I looked for a crystal among 9 crystals of three elements whose band gap is 2.976 eV to within 0.100 eV, computing one at a time with PBEsol in GPAW. The crystal structures used here were relaxed with LDA first. For all candidates the mean atomic mass is known already:

```json
[
  {"candidate": "Mn9Fe2Pt", "structure": "P4/mmm", "mean atomic mass (u)": 66.77},
  {"candidate": "HfSiO4", "structure": "Cmmm", "mean atomic mass (u)": 45.10},
  {"candidate": "ScAlN2", "structure": "R3m", "mean atomic mass (u)": 24.99},
  {"candidate": "LuNbO4", "structure": "P-4m2", "mean atomic mass (u)": 55.31},
  {"candidate": "MgTiO3", "structure": "I4/mcm", "mean atomic mass (u)": 24.03},
  {"candidate": "LaTaO4", "structure": "Cmc2_1", "mean atomic mass (u)": 63.98},
  {"candidate": "CsHg4As3", "structure": "P4/mmm", "mean atomic mass (u)": 145.00},
  {"candidate": "SrLiSb", "structure": "Pnma", "mean atomic mass (u)": 72.11},
  {"candidate": "Zn2SeS", "structure": "P3m1", "mean atomic mass (u)": 60.45}
]
```

Among crystals of three elements, those with a higher mean atomic mass have mostly had a smaller band gap in earlier results. That guides which candidate to try.

1. First up: CsHg4As3, giving 0.000 eV.
2. As the value fell short of the target, LuNbO4, whose mean atomic mass is lower at 55.31 u, was calculated next and gave 1.205 eV.
3. Too low. A lower mean atomic mass should help, so the next candidate is ScAlN2, with a mean atomic mass of 24.99 u. It gives 2.940 eV.

That is the one, so no further candidates need to be checked.